## Biaxial strain in the (100) plane as a control on the density of Ce2InCoAg (Pmc2_1)

My aim in this section is to find the biaxial strain in the (100) plane at which Ce2InCoAg (Pmc2_1) attains a density of 8.21 g/cm³, to within 0.01 g/cm³. The calculations were done with MACE-MPA-0, using MACE 0.3.16. The available data are limited to the settings -2, -1, 0, +1 and +2 %.

At 0 %, the starting point, the result is 8.14 g/cm³.

The value so far is too low. Since stretching a crystal usually lowers its density, I move to -2 %, which gives 8.27 g/cm³.

Drawing a straight line through the two most recent points, I expect the target at about -1.1 %. The nearest setting I can use is -1 %, giving 8.21 g/cm³.

That is close enough to 8.21 g/cm³, and the search is complete.